At what strain along [001] under uniaxial stress does ZrSiO4 (I4_1/amd) get a volume per atom of 11.333 Å³, within 0.004 Å³? Calculations with MACE-MPA-0 in MACE 0.3.16 answer that. Settings other than -2.25, -1.5, -0.75 and 0 % could not be run, so only those values are covered.

A first run at 0 % yields 11.360 Å³.
The value so far is too high. Since stretching a crystal usually gives it more volume, the next setting to try is -0.75 %, which gave 11.333 Å³.
That matches 11.333 Å³ within tolerance, so the search is done.